We sought, among 14 crystals that contain tin, a crystal with a density of 4.161 g/cm³, within 0.200 g/cm³. The density was calculated for one candidate at a time with r2SCAN in VASP. Known values of mean atomic mass for the candidates are collected in the table below.

| candidate | mean atomic mass (u) |
|---|---|
| Si3Ge3Sn2 (Pm) | 67 |
| Zr10AlSi6Sn (P-31m) | 68 |
| InCu6Sn (P4/mmm) | 77 |
| Si11Sn (Pmm2) | 36 |
| HfSnS3O (Cm) | 68 |
| CdSn5Se6 (C2/m) | 98 |
| Si4SnC5 (Cm) | 29 |
| Ni2AgSn (Pmm2) | 86 |
| Be2SiSnSb2As2 (P1) | 70 |
| MgSnN2 (P3m1) | 43 |
| SnPb2Se3 (I4/mmm) | 128 |
| CuSn3 (Cu3Au type) | 105 |
| Si4Ge3Sn (Pmm2) | 56 |
| Sr2HfSnO6 (P4/mmm) | 57 |

For crystals that contain tin, earlier calculations indicate that the density is mostly higher where the mean atomic mass is higher. This relation informed the order in which candidates were examined.

1. For CuSn3, taken first, the result is 7.480 g/cm³.
2. As the result exceeds the target, we turned to Sr2HfSnO6, whose mean atomic mass is lower (57 u). The calculated value is 6.916 g/cm³.
3. This is too high, so a crystal with a lower mean atomic mass was chosen next: Si4SnC5, with a mean atomic mass of 29 u. It gives 4.274 g/cm³.

This crystal meets the requirement, and no further candidates were examined.